## Matching a desired density within a set of crystals of space group P1

The task is to pick, from 9 crystals of space group P1, a crystal with a density of 6.265 g/cm³ within 0.100 g/cm³. We calculate the density with Stillinger-Weber in LAMMPS 22 Jul 2025, one candidate at a time. Below we list the mean atomic mass of all candidates, which is already known.

\begin{tabular}{lr}
\hline
candidate & mean atomic mass (u) \\
\hline
Cd4TeSeS2 & 90.0 \\
Zn3Cd3Te4SeS & 96.2 \\
Hg4TeSeS2 & 134.1 \\
Zn10Te3SeS6 & 65.4 \\
ZnCd8Hg3Se10S2 & 100.8 \\
Zn2CdHg7Te10 & 146.2 \\
Zn2Cd3HgTe6 & 119.5 \\
ZnCd2Hg3Te6 & 138.1 \\
ZnCd3SeS3 & 72.2 \\
\hline
\end{tabular}

Earlier results for crystals of space group P1 show that those with a higher mean atomic mass mostly have a higher density. This guides the choice of the next candidate.

The search opens with Cd4TeSeS2, whose density is 5.409 g/cm³. Since the result is too low, we move to ZnCd8Hg3Se10S2, whose mean atomic mass of 100.8 u is higher. Its result is 6.232 g/cm³. The result agrees with 6.265 g/cm³ within the tolerance, so this is the crystal that was sought.